Calculations with PBEsol in GPAW, done for one candidate at a time, are used to find which of 12 films that contain carbon has a work function of 4.803 eV, within 0.040 eV. Known values of mean nearest-neighbour distance, from earlier calculations, are collected in the table below for all candidates.

```
candidate       crystal structure    film  mean nearest-neighbour distance (Å)
Si4GeC(010)                  Imm2   3.7 Å                                2.207
NbC(001)                rock salt   4.4 Å                                2.122
HfNb2MoC4(010)               C2/m   4.7 Å                                2.127
Si5C3(010)                     Cm   4.8 Å                                1.802
WMoC2(11-20)                P-6m2   7.2 Å                                2.107
SiC(11-20)                   P3m1   9.3 Å                                1.737
Ta2VC3(010)                  Immm   6.5 Å                                2.099
HfNbC2(10-10)                R-3m   4.6 Å                                2.078
ZrHf2C3(001)                 Immm  14.7 Å                                2.263
TiMoC2(11-20)                R-3m   9.1 Å                                2.088
MoC(110)              zinc blende   4.9 Å                                1.952
Mo6C5(110)                   C2/m  13.2 Å                                2.041
```

In earlier results for films that contain carbon, those with a larger mean nearest-neighbour distance were mostly the ones with a smaller work function. This is used to pick the next candidate.

1. The search begins with NbC(001), which gives 3.470 eV.
2. The next candidate, SiC(11-20), has a smaller mean nearest-neighbour distance (1.737 Å), as the last result was too low. It gives 4.817 eV.

That is close enough to 4.803 eV, so the search stops after two runs.